## What thickness of a film with (110) faces gives PbSe (rock salt) the electron affinity we want?

At which thickness of a film with (110) faces does the electron affinity of PbSe (rock salt) reach 3.82 eV, give or take 0.03 eV? Calculations with PBE in Quantum ESPRESSO can answer that. Only 4.4, 8.8, 13.2 and 17.6 Å are available as settings for the runs.

The first run, at 8.8 Å, gives 3.53 eV.
Since the result falls short and one run says nothing about the direction, we try 17.6 Å, which gives 3.83 eV.
This is close enough to the target of 3.82 eV, and the search stops.